Which of these 11 crystals that contain sulfur reaches a band gap of 2.95 eV (within 0.10 eV)? We check one candidate after another with TASK calculations in VASP. All geometries were relaxed with rVV10 beforehand. We already have the mean atomic mass for each candidate, so we list it here:

| candidate | structure | mean atomic mass (u) |
|---|---|---|
| Sb2P2S3 | R-3m | 57.4 |
| Pb2SO | Pmc2_1 | 115.6 |
| HgS | P3_221 | 116.3 |
| PbS | rock salt | 119.6 |
| ZnCoS2 | P-4m2 | 47.1 |
| AgCSN | P2_1/m | 41.5 |
| H4CSN2 | P2_12_12 | 9.5 |
| Ag2C2SN2O | Pm | 39.5 |
| Bi2Sb2S3 | R-3m | 108.2 |
| ZnS | P6_222 | 48.7 |
| Sb2As2S3 | R-3m | 69.9 |

Earlier results for crystals that contain sulfur show that those with a higher mean atomic mass mostly have a smaller band gap. We use that to pick the next candidate.

Starting with ZnCoS2, we get 1.10 eV. Too low, so the next candidate should have a lower mean atomic mass. We take H4CSN2 (9.5 u) and get 4.10 eV. Too high, so the next candidate should have a higher mean atomic mass. We take AgCSN (41.5 u) and get 2.91 eV. This crystal meets the target of 2.95 eV within the tolerance, and the search ends.